Among 9 crystals of two elements, find one with a volume per atom of 18.6 Å³ to within 0.7 Å³. Each candidate needs its own PBE+D3(BJ) calculation in VASP. We start from the mean atomic mass, which is known for all candidates:

| candidate | mean atomic mass (u) |
|---|---|
| LiAg (CsCl type) | 57.41 |
| MoS2 (R3m) | 53.36 |
| MgF2 (rutile) | 20.77 |
| TcN2 (fluorite) | 41.67 |
| MgH2 (fluorite) | 8.77 |
| AlN (rock salt) | 20.49 |
| TlCl (CsCl type) | 119.91 |
| PbS (WC type) | 119.63 |
| CuI (P-3m1) | 95.22 |

Earlier results for crystals of two elements show a pattern. Those with a higher mean atomic mass mostly have a larger volume per atom. This guides our choice.

We begin with TcN2. It gives 9.4 Å³.

This is below the target. Next comes CuI, whose mean atomic mass is higher: 95.22 u. It gives 25.6 Å³.

That is too high. So we pick a crystal with a lower mean atomic mass: LiAg, whose mean atomic mass is 57.41 u. It gives 14.6 Å³.

Consider where the search has led. The rule we followed, together with the results, puts the mean atomic mass of the wanted crystal between 57.41 u and 95.22 u. We have no untried candidate in that range, so the search stops. Of all the results, that of LiAg came nearest, at 14.6 Å³.